Task: find the biaxial strain in the (11-20) plane that brings the mean nearest-neighbour distance of NbGaC2 (P6_3mc) to 2.027 Å. The result may deviate by 0.001 Å. We compute with WC in SIESTA. The search is limited to the settings -1.5, 0, +1.5 and +3 %.

The search begins at +1.5 %. This gives 2.038 Å. The value so far is too high. We know that stretching a crystal usually moves its atoms apart. The next setting is therefore -1.5 %. It gives 2.026 Å. That lies within the tolerance. The search took two runs.